# Finding the biaxial strain in the (001) plane that gives Si5SnC6 (Cm) a target volume per atom

At which biaxial strain in the (001) plane does the volume per atom of Si5SnC6 (Cm) reach 11.094 Å³, within 0.030 Å³? We answer this with MACE-MPA-0 calculations in MACE. Keep in mind that runs are possible only at -3.6, -2.4, -1.2 and 0 %.

The starting run at −1.2 % comes out at 11.277 Å³. At this point the value is too high. Recall that stretching a crystal usually gives it more volume. Following this, we move to −2.4 %, which gives 11.088 Å³. Since this lies within the tolerance, we stop here.